The task: find which of 12 crystals that contain germanium reaches a minimum direct gap of 0.54 eV, within 0.06 eV, calculating one candidate at a time with r2SCAN in the unnamed code. Relaxation of the structures was done separately, with rVV10. The candidates and their known mean atomic mass are as follows:

\begin{tabular}{lrr}
\hline
candidate & structure & mean atomic mass (u) \\
\hline
GeTe & rock salt & 100 \\
GeBiSb3Se7 & P3m1 & 100 \\
Ge4SnTe4S & R3m & 95 \\
Ga2Ge2O5 & P-3m1 & 41 \\
ScGeSnSbSe5 & P3m1 & 84 \\
PtGeSe2S2 & P2/m & 82 \\
MgHfGe2O5 & P3m1 & 48 \\
GeBiSb3S7 & P3m1 & 73 \\
Sc2Ge2Te5 & P-3m1 & 97 \\
GeSn3O4 & P4mm & 62 \\
Ge3Sn5O8 & Cm & 59 \\
GeSnTeSe & Pm & 99 \\
\hline
\end{tabular}

In earlier results for crystals that contain germanium, mean atomic mass and minimum direct gap mostly move in opposite directions, a higher mean atomic mass coming with lower values of minimum direct gap. The next candidate is chosen accordingly.

The first candidate is Ge3Sn5O8, with a minimum direct gap of 1.85 eV.

This is more than the target, which points toward a higher mean atomic mass. GeTe, with 100 u, gives 0.41 eV.

That is too low, so a crystal with a lower mean atomic mass comes next: Ge4SnTe4S, with 95 u. It gives 0.86 eV.

Through the last two results, a straight line meets the target near a mean atomic mass of 99 u. GeSnTeSe, with 99 u, is closest of those left and gives 0.59 eV.

This crystal is the one looked for, found after four runs.